# Locating a target Debye temperature within crystals of space group I4_1md

From a set of 14 crystals of space group I4_1md, a crystal with a Debye temperature of 315 K, within 10 K, is to be found by successive MACE-MPA-0 calculations with MACE 0.3.16.

Below, the candidates are given with the mean nearest-neighbour distance known from earlier calculations.

| candidate | mean nearest-neighbour distance (Å) |
|---|---|
| NbS | 2.51 |
| IrRuO4 | 1.98 |
| Ba2Te3 | 3.21 |
| LaMgSi | 2.84 |
| VS | 2.36 |
| ScTaO4 | 2.00 |
| IrSnO4 | 2.03 |
| TaS | 2.50 |
| VSiO4 | 1.80 |
| IrWO4 | 2.01 |
| NbAs | 2.62 |
| TiRuO4 | 1.95 |
| TiS | 2.48 |
| HfVO4 | 1.96 |

Among crystals of space group I4_1md, a lower Debye temperature has mostly been found together with a larger mean nearest-neighbour distance in earlier work. The selection is guided accordingly.

1. For IrSnO4, chosen as the starting candidate, the Debye temperature is found to be 426 K.
2. As the result is too high, TiS is calculated next, its mean nearest-neighbour distance of 2.48 Å being larger. It yields 572 K.
3. This result for TiS runs counter to the rule of thumb, so the mean nearest-neighbour distance cannot be the sole determining factor. The search continues with the remaining candidates. A larger mean nearest-neighbour distance is sought next because the value is too high, and Ba2Te3, with a mean nearest-neighbour distance of 3.21 Å, gives 145 K.
4. Taking a straight line through the preceding two results, a mean nearest-neighbour distance near 2.92 Å is predicted. Among the remaining crystals, LaMgSi (2.84 Å) is nearest and yields 314 K.

This crystal is therefore the one sought, and the search was ended after four runs.